**Control of the density of CoRh (R-3m) through the biaxial strain in the (11-20) plane**

We sought the biaxial strain in the (11-20) plane at which the density of CoRh (R-3m) reaches 10.81 g/cm³, within 0.02 g/cm³. The density was calculated with MACE-MPA-0 in MACE. Only -3, -2, -1 and 0 % are available as settings for the runs.

A first calculation at −2 % yields 10.70 g/cm³.

The current result is too low. Because stretching a crystal usually lowers its density, the search moved to −3 %, which gave 10.82 g/cm³.

This is within the tolerance, and the search ends.

The exact value of 10.81 g/cm³ corresponds to about −2.92 %, interpolated between the runs.